Finding a crystal of chosen ionisation energy among films with (11-20) faces

Target: an ionisation energy of 5.204 eV, within 0.100 eV, among 15 films with (11-20) faces. Each candidate is calculated in turn using revTPSS in VASP 6.6.1. Structures come from an earlier relaxation with PBE.

The band gap of each candidate, from earlier calculations, is listed below.

```
candidate         crystal structure                     film  band gap (eV)
MgScGaO4(11-20)                 R3m                    8.3 Å           3.17
Al2AsP(11-20)                   R3m                    9.9 Å           0.89
Al4SbAs2P(11-20)                R3m                    8.2 Å           0.98
Mg4CdS5(11-20)                  R3m                    4.1 Å           3.39
Cd2SeS(11-20)                  P3m1                    8.6 Å           1.85
Al3In2N5(11-20)                   –   8 Å, In at the surface           0.91
InAlSb2(11-20)                  R3m                    9.1 Å           0.90
MgSnN2(11-20)                  P3m1                    8.6 Å           0.27
CdMoSnO6(11-20)                P312                   10.7 Å           2.04
ZnHg4Se5(11-20)                 R3m                    4.4 Å           1.42
LaCuO2(11-20)                     –   8 Å, La at the surface           2.20
B2SbAs(11-20)                   R3m                    7.2 Å           0.37
CaMg2Bi2(11-20)                   –  10 Å, Bi at the surface           0.77
BaSrF4(11-20)                  R-3m                    8.6 Å           5.73
LiCoO2(11-20)                P6_3mc                    5.7 Å           0.18
```

Earlier results suggest that, within films with (11-20) faces, the ionisation energy is mostly higher where the band gap is larger. This informs the next choice.

The search starts with LiCoO2(11-20), which gives 4.678 eV. As the value is below the target, Al4SbAs2P(11-20) is chosen next for its larger band gap of 0.98 eV. It yields 5.237 eV. This crystal is the one sought, and the search ends.